**Step by step: setting the density of CdCoIrSi (P4mm) with the strain along [001] under uniaxial stress**

Our goal is a density of 11.98 g/cm³ for CdCoIrSi (P4mm), within 0.01 g/cm³, and the setting we can change is the strain along [001] under uniaxial stress. We find it by running PBEsol calculations in VASP. The settings available to us are limited to -1, -0.5, 0, +0.5 and +1 %, so the search has to stay within these values.

The search starts at -0.5 %, where the result is 12.06 g/cm³. The value so far is too high. We know that stretching a crystal usually lowers its density, so the next setting should lie on the side this points to. We try 0 %, which gives 12.04 g/cm³. The last two runs define a straight line, and that line reaches the target near +1.50 %. The closest setting on offer is +1 %. It gives 11.98 g/cm³. This is within the tolerance, so we stop. In total the search needed three runs.